## Pressure as a control parameter for the mean nearest-neighbour distance of Si7Ge3Sn4 (R3m)

This section describes a search for the pressure that brings the mean nearest-neighbour distance of Si7Ge3Sn4 (R3m) to 2.4859 Å, with a tolerance of 0.0020 Å. All runs use MACE-MPA-0 in MACE 0.3.16. Calculations can be performed only at 0, 1.5, 3 and 4.5 GPa.

Starting at 4.5 GPa, the first result is 2.4473 Å. Because pressure usually brings the atoms closer together and the current value is too low, 3 GPa is chosen for the next run. It yields 2.4594 Å. From a linear estimate based on the last two results, the target is expected near -0.3 GPa. The closest setting that can be used is 0 GPa, where 2.4872 Å is obtained. The search therefore ends, the target of 2.4859 Å having been reached within the tolerance after three runs.